Which of 13 crystals of two elements has a minimum direct gap of 2.0 eV, within 0.2 eV? We answer this by calculating the minimum direct gap with r2SCAN+D3(BJ) in VASP 6.6.1, one candidate after the other. The relaxation of the structures was carried out with PBE+D3(BJ), before the calculations reported here.

For every candidate, the mean atomic mass is known beforehand and given below.

```
candidate          mean atomic mass (u)
HgS (P3_221)                     116.33
BiI3 (P-3)                       147.42
Sb2S3 (Pnma)                      67.94
CdCl2 (R-3m)                      61.10
Sb2S3 (R-3m)                      67.94
MgCl2 (CdI2 type)                 31.74
ZnSe (wurtzite)                   72.18
AlCl3 (C2/m)                      33.33
AuBr (I4_1/amd)                  138.44
InSe (P-6m2)                      96.90
BeF2 (Ibam)                       15.67
Bi2S3 (Pnma)                     102.83
SnO2 (CdI2 type)                  50.24
```

In earlier results for crystals of two elements, the minimum direct gap has mostly been smaller where the mean atomic mass is higher, so the mean atomic mass serves as a guide for picking candidates. The search begins with MgCl2, whose minimum direct gap is 6.4 eV. The target lies below this result, so the search continues with Bi2S3, which has a higher mean atomic mass of 102.83 u. It yields 1.5 eV. A linear estimate based on the last two results points to a mean atomic mass of about 95.58 u. The nearest candidate still available is InSe, with 96.90 u. It gives 0.7 eV. The result for InSe moved away from the target, against the rule of thumb, so the mean atomic mass is not all that counts. The search goes on. Since the value is too low, we pick ZnSe, whose mean atomic mass is lower at 72.18 u. The calculation gives 2.0 eV. Its result is within the tolerance, so the search stops here with this crystal as the answer.